**Screening crystals that contain copper for a chosen elastic constant C12**

Our task is to find, among 17 crystals that contain copper, a crystal whose elastic constant C12 equals 178.4 GPa within 6.0 GPa. Calculations with PBEsol in the unnamed plane-wave code are carried out for one candidate at a time.

Earlier work has established the formation energy of all candidates. The values are as follows.

| candidate | structure | formation energy (eV/atom) |
|---|---|---|
| Ti3Cu2W | P4/mmm | -0.06 |
| AlCu2Ru | Heusler | -0.02 |
| Cu2ZnSnS4 | I-42m | -0.49 |
| Ti2AlCu | P3m1 | -0.10 |
| InCuAu2 | P-6m2 | 0.03 |
| CuPdSn | I4/mmm | -0.30 |
| TiCu2Ag | I-4m2 | 0.04 |
| TiCuAgRu | P4mm | -0.12 |
| Be2InCuS4 | I-42m | -0.77 |
| AlCu2BSe4 | I-4 | -0.35 |
| TaAlCoCu | P4mm | -0.27 |
| Al3CuP2S2 | P-4m2 | -0.70 |
| La2CuPd | P4/mmm | -0.38 |
| AlCuRu2 | I-4m2 | -0.08 |
| TiAlCuRh | P4mm | -0.57 |
| In2CuAsSe2 | I-4m2 | -0.32 |
| Mg2AlCuTe4 | I-42m | -0.53 |

Since earlier results for crystals that contain copper show that a higher formation energy mostly accompanies a higher elastic constant C12, we let the formation energy guide the choice.

The search starts at Be2InCuS4, whose calculated elastic constant C12 is 64.6 GPa.

As the result is too low, we proceed to TaAlCoCu, whose formation energy of -0.27 eV/atom is higher. The calculation gives 153.1 GPa.

A linear estimate from the last two results places the target near a formation energy of -0.13 eV/atom. The closest remaining candidate is TiCuAgRu, with -0.12 eV/atom. It yields 175.4 GPa.

The result matches the target of 178.4 GPa within the tolerance, so this is the crystal we were looking for.